Finding a wanted shear modulus among crystals of space group P3m1

My question here is which of 9 crystals of space group P3m1 reaches a shear modulus of 123.67 GPa, with a tolerance of 3.00 GPa. I answered it by calculating candidates one after another with PBEsol in GPAW 26.7.0. I begin with the mean nearest-neighbour distance of the candidates, known from earlier calculations and given in the table below.

| candidate | mean nearest-neighbour distance (Å) |
|---|---|
| MgHg2Te2S | 2.64 |
| Al2InAs3 | 2.48 |
| Cd2HgS3 | 2.53 |
| CdSnPbTe3 | 3.08 |
| Al2InSb3 | 2.68 |
| NbWSiC | 2.30 |
| TiAl2Pt | 2.68 |
| TaNbC | 2.18 |
| Al2InBi3 | 2.77 |

In earlier results for crystals of space group P3m1, the mean nearest-neighbour distance and the shear modulus have mostly moved in opposite directions, a larger mean nearest-neighbour distance going with a lower shear modulus. I follow this trend in picking the next candidate. A first calculation, for Cd2HgS3, gives 17.17 GPa. Since the value falls short of the target, the next candidate should have a smaller mean nearest-neighbour distance. I chose TaNbC (2.18 Å) and obtained 125.29 GPa. I stop here, since this crystal meets the target of 123.67 GPa.